## A search over crystals that contain magnesium for a given formation energy

Calculations with r2SCAN in the unnamed plane-wave code are used to identify which of 10 crystals that contain magnesium has a formation energy of −2.5429 eV/atom, to within 0.0800 eV/atom. They are done one candidate at a time. The table below lists the volume per atom of every candidate, taken from earlier calculations.

\begin{tabular}{lr}
\hline
candidate & volume per atom (Å³) \\
\hline
MgAl2As2 (R-3m) & 21.41 \\
Ca5MgSe6 (Cm) & 33.62 \\
MgGeSb2 (Pna2\_1) & 31.51 \\
MgZnO2 (R3m) & 11.83 \\
La4MgZn3 (Im-3m) & 27.50 \\
Li2MgSn (P4/mmm) & 19.12 \\
MgPb2S3 (P-3m1) & 23.59 \\
Ca3MgC4N8 (R-3m) & 13.50 \\
Mg4CdO5 (I4/m) & 10.17 \\
Mg2ZnAs2P4 (P-42m) & 21.71 \\
\hline
\end{tabular}

Since earlier results for crystals that contain magnesium show that a larger volume per atom mostly comes with a higher formation energy, the candidates are chosen with this in mind.

For MgPb2S3, taken first, the result is −0.9635 eV/atom.

This is too high, so a crystal with a smaller volume per atom is chosen next: Mg4CdO5, with a volume per atom of 10.17 Å³. It gives −2.5599 eV/atom.

This crystal is therefore the one that was sought, and the search ends here.